The aim was to find the biaxial strain in the (001) plane for which the volume per atom of KMgSb (P4/nmm) equals 28.198 Å³ to within 0.080 Å³. To this end, LDA calculations were run with VASP 6.6.1. The accessible settings are restricted to -4.5, -3, -1.5 and 0 %, and no runs are possible at any other value.

Initially, 0 % was used, and 29.911 Å³ was obtained. A value that is too high has been obtained up to this point. Since stretching a crystal usually gives it more volume, the setting -1.5 % is selected next, and the result is 29.359 Å³. A straight line through the last two runs reaches the target at about -4.7 %. The nearest available setting, -4.5 %, was used next and gave 28.237 Å³. The tolerance is met, and the search is concluded with three runs in total.

In the table below, each run described above is given in the order of execution.

```
strain (%)  volume per atom (Å³)
0                         29.911
-1.5                      29.359
-4.5                      28.237
```